### Locating the pressure that yields a desired maximum zone-centre phonon frequency without LO shift for HgTe (zinc blende)

At which pressure does the maximum zone-centre phonon frequency without LO shift of HgTe (zinc blende) reach 123 cm⁻¹, within 2 cm⁻¹? We answer this with PBEsol calculations in Quantum ESPRESSO 7.5. The accessible settings are restricted to 0, 2, 4 and 8 GPa.

We start at 0 GPa and obtain 111 cm⁻¹. The first run used a setting at one end of the available range and gave a value below the target, so only settings on one side remain. The next run, at 2 GPa, gives 122 cm⁻¹. This value falls inside the tolerance, which concludes the search.